**Density of Mg2Zn3O5 (R3m) versus biaxial strain in the (11-20) plane: search for a target value**

Target: a density of 4.566 g/cm³ for Mg2Zn3O5 (R3m), within 0.006 g/cm³. The biaxial strain in the (11-20) plane is varied, and each run is calculated with PET-MAD-S 1.6 in UPET 0.3.1. Runs can be made at -2.25, -1.5, -0.75 and 0 % and at no other settings.

We start at -1.5 % and obtain 4.639 g/cm³. As the value is too high and stretching a crystal usually lowers its density, the next run uses -0.75 %. The result is 4.602 g/cm³.

A straight line through the two latest results meets the target near -0.02 %, so 0 % is run next. It gives 4.563 g/cm³. With the target of 4.566 g/cm³ met within tolerance, no further run is needed. The search took three runs.

The table lists every run above in the order carried out.

```
strain (%)  density (g/cm³)
-1.5                  4.639
-0.75                 4.602
0                     4.563
```